For HfC (P6_3/mmc), we look for the thickness of a film with (0001) faces that brings the minimum direct gap to 0.49 eV, allowing a deviation of 0.03 eV, and we do so by running WC calculations in Quantum ESPRESSO. The geometries entering these calculations come from a prior relaxation with PBE. The calculations, however, can be carried out only at 4.6, 7, 9.3 and 11.6 Å, so any answer has to come from among these settings.

At 11.6 Å, the first calculation gives a value of 0.37 eV. The first run was made at one end of the range of settings, and its value came out too low. Only settings on one side of it are left to try, so we turn next to 9.3 Å, which gives 0.48 eV. That falls within the tolerance, so no further runs are needed, and the search is complete after two runs.